**Finding a specified work function among films that contain aluminium**

Aim of this experiment: find, among 12 films that contain aluminium, one with a work function of 2.60 eV (tolerance 0.07 eV). Method: PBEsol in GPAW, one candidate after the other.

For each candidate, the mean nearest-neighbour distance is known from previous calculations, as listed here.

| candidate | crystal structure | film | mean nearest-neighbour distance (Å) |
|---|---|---|---|
| VAl3(100) | I4/mmm | 7.5 Å | 2.64 |
| V2Al5(100) | P4/mbm | 9.0 Å | 2.62 |
| AlCu(110) | – | 14 Å, Al at the surface | 2.56 |
| AlIr(110) | – | 11 Å, Al at the surface | 2.54 |
| Al4CuPt(11-20) | R-3m | 6.2 Å | 2.47 |
| Hf2Al3(100) | Fdd2 | 7.1 Å | 2.72 |
| YAlGe(010) | Cmcm | 15.5 Å | 2.80 |
| ZnAl4Ga5(10-10) | – | 8 Å, Zn at the surface | 2.73 |
| VAlFeCo(110) | F-43m | 8.0 Å | 2.36 |
| Al3Cu2(0001) | P-3m1 | 10.0 Å | 2.49 |
| Mn2ZnAl(110) | P4/mmm | 7.7 Å | 2.55 |
| BaAlSi(11-20) | P-6m2 | 4.3 Å | 2.73 |

To guide the choice, we rely on a trend seen in earlier results for films that contain aluminium: where the mean nearest-neighbour distance is larger, the work function is mostly smaller.

Run 1: VAl3(100), which gives 4.52 eV. The value exceeds the target. A candidate with a larger mean nearest-neighbour distance is ZnAl4Ga5(10-10) (2.73 Å), and its result is 4.18 eV. Too high. The next candidate should have a larger mean nearest-neighbour distance, so we take YAlGe(010), whose mean nearest-neighbour distance is 2.80 Å. Result: 2.60 eV. Hence this crystal is the one we set out to find, and the search ends.